In this exercise we search among 13 crystals that contain zirconium for one whose band gap is 2.7 eV within 0.2 eV. Each candidate is calculated in turn with TPSS in VASP. The crystal structures used here had been relaxed beforehand with another method, PBE.

The table below gives the mean atomic mass of each candidate, which is known in advance.

```
candidate	mean atomic mass (u)
ZrRuN2 (R-3m)	55.1
Ba2ZrSi2O8 (P4bm)	42.3
ZrC (rock salt)	51.6
Sr2ZrSnO6 (Amm2)	48.1
CaZrSi2Pb2 (Imm2)	100.3
Sr2Zr2P3Cl3 (Amm2)	55.7
ZrHf2GeO8 (Amm2)	54.1
Zr2NbN3 (Cmmm)	52.9
ZrHf2CN2 (P3m1)	81.4
ZrTiPb2O6 (P4/mmm)	64.9
ZrHfSi2O8 (I-4m2)	37.8
CaZrSi2Sn2 (Imm2)	70.8
ZrO2 (rutile)	41.1
```

Earlier results for crystals that contain zirconium show that mean atomic mass and band gap mostly move in opposite directions, so that a higher mean atomic mass tends to go with a smaller value of band gap. We use this to guide the choice among the candidates.

For Zr2NbN3, our first candidate, the result is 0.0 eV.

This is too low, so we turn to a crystal with a lower mean atomic mass: ZrHfSi2O8, whose mean atomic mass is 37.8 u. It gives 4.8 eV.

A straight line through the last two results puts the target at a mean atomic mass of about 44.4 u. Of the candidates left, Ba2ZrSi2O8 comes nearest with 42.3 u, and it gives 4.7 eV.

This is too high, so we turn to a crystal with a higher mean atomic mass: ZrC, whose mean atomic mass is 51.6 u. It gives 0.0 eV.

The straight line through the two latest results meets the target at a mean atomic mass of about 46.3 u. Among the remaining crystals Sr2ZrSnO6, with 48.1 u, is closest, and its result is 2.5 eV.

With this result the search ends, since the crystal matches the target of 2.7 eV.